Finding the pressure that gives Al4As2PN (R3m) a target density

The task is to find the pressure at which Al4As2PN (R3m) has a density of 3.49 g/cm³, to within 0.02 g/cm³. The calculations use GFN1-xTB in tblite. Our choice is restricted to 0, 3, 6 and 9 GPa, because these are the only settings at which a run can be done.

The first run, at 0 GPa, gives 3.26 g/cm³. The current value is too low, and since pressure raises the density, we choose 6 GPa for the next run. It yields 3.50 g/cm³. This is close enough to 3.49 g/cm³, so the search is complete after two runs. To hit 3.49 g/cm³ exactly, interpolation between the runs suggests about 5.75 GPa.